The question was at which strain along [0001] under uniaxial stress the density of Cu6Hg3As4S12 (R3) came to 5.586 g/cm³, within 0.007 g/cm³. This was answered by PBEsol calculations in VASP. Settings available for the runs: -1.5, 0, +1.5 and +3 %. Nothing in between could be run.

Started at 0 %. Result: 5.563 g/cm³. So far the result was too low. It is known that stretching a crystal usually lowers its density. On that basis -1.5 % was chosen next. It gave 5.599 g/cm³. Neither -1.5 % nor 0 % gave a result within the tolerance, although the target of 5.586 g/cm³ fell between them and no setting lay between the two. The nearest result was 5.599 g/cm³, from -1.5 %. Interpolating linearly between them gave an estimate of about -1.0 %.